**Search among crystals of space group Cmc2_1 for a target band gap**

The aim was to find which of 8 crystals of space group Cmc2_1 had a band gap of 0.849 eV, within 0.070 eV. The band gap was calculated for one candidate at a time with LDA in VASP. Before these calculations, the structures were relaxed with HSE06. Known values of the mean atomic mass for the candidates were as follows.

```
candidate,mean atomic mass (u)
Cu2SiS3,41.9
Zn2GaNO2,41.1
Mg2ZnSe2S,50.7
K2S3,34.9
Ag2SnTe2Se,111.4
Sr2MgSb2,88.6
Mg2CdSeS2,50.7
Ag2SiSe3,80.1
```

Earlier results for crystals of space group Cmc2_1 showed that those with a higher mean atomic mass mostly had a smaller band gap. This trend guided the choice of candidates. The first calculation, for K2S3, returned 1.212 eV. The result lay above the target. The next candidate, Mg2CdSeS2, had a higher mean atomic mass (50.7 u) and gave 2.123 eV. With Mg2CdSeS2 the result moved away from the target, contrary to the rule of thumb. More than the mean atomic mass was involved, so the search went on. Since the value exceeded the target, Sr2MgSb2 was chosen for its higher mean atomic mass of 88.6 u. Its result was 0.831 eV. The match was found here, after three runs.